### Screening crystals that contain gallium for a target effective hole mass

Among 13 crystals that contain gallium, one with an effective hole mass of 1.164 mₑ, within 0.040 mₑ, is sought. The effective hole mass is obtained with r2SCAN in GPAW 26.7.0, one candidate per run. Before the present calculations, each structure was relaxed with PBEsol.

Earlier calculations provide the band gap of all candidates. They are collected in the table below.

```
candidate      structure  band gap (eV)
ZnGa2S4              I-4          3.020
Al4GaIn5As6P4         Pm          1.095
AlGa7SbAs5P2          Pm          0.734
AlGaIn4P6             Cm          1.498
AlGaInP3            Imm2          1.841
AlGa2As3           I-4m2          1.424
GaCd2AgTe4         I-42m          0.974
AlGaS3            Pmn2_1          1.988
AlGa2As2P             P1          1.728
Li3AlGaInO6           Cm          4.046
ScGaN2              P3m1          2.675
Ga5InP6             Pmm2          1.742
Ga4As3P               Pc          1.342
```

To steer the search, the trend from earlier results for crystals that contain gallium is used. Where the band gap is larger, the effective hole mass is mostly larger as well.

AlGa2As2P is calculated first and gives 0.209 mₑ. Since the value is below the target, a crystal with a larger band gap is chosen next. This is ScGaN2 (2.675 eV), which gives 2.528 mₑ. Joining the two most recent results by a straight line indicates a band gap of about 2.118 eV. Among those left, AlGaS3 (1.988 eV) lies nearest and gives 1.149 mₑ. The value falls inside the tolerance. This is the crystal the search was for.